This section searches 11 crystals of space group Pm-3m for a bulk modulus of 29.83 GPa, with a tolerance of 6.00 GPa. Each candidate is calculated in turn with PBE using GPAW. For each candidate, the mean nearest-neighbour distance is known from earlier calculations and is given below.

```
candidate  mean nearest-neighbour distance (Å)
Ba4Se3O                                 3.2466
Sc3AlC                                  2.4396
Pb4SeS3                                 3.0303
Na4Cl3F                                 2.7588
Na4I3Cl                                 3.1845
LaB6                                    1.8579
Sc3GaSi                                 2.6891
Cu4Br3Cl                                2.6792
ScSn3N4                                 2.3967
Ta4C3N                                  2.2316
LuTi3H8                                 1.9559
```

For crystals of space group Pm-3m, earlier results indicate that the mean nearest-neighbour distance and the bulk modulus mostly move in opposite directions: a larger mean nearest-neighbour distance tends to accompany a smaller value of bulk modulus. The choice of candidates follows this.

The first candidate is LaB6, with a bulk modulus of 175.03 GPa. This result is too high, so the next candidate has a larger mean nearest-neighbour distance: Cu4Br3Cl, with 2.6792 Å. It gives 52.58 GPa. A linear estimate from the last two results puts the target near a mean nearest-neighbour distance of 2.8318 Å. The nearest remaining candidate is Na4Cl3F (2.7588 Å), which yields 26.32 GPa. This crystal fulfils the condition, which concludes the search.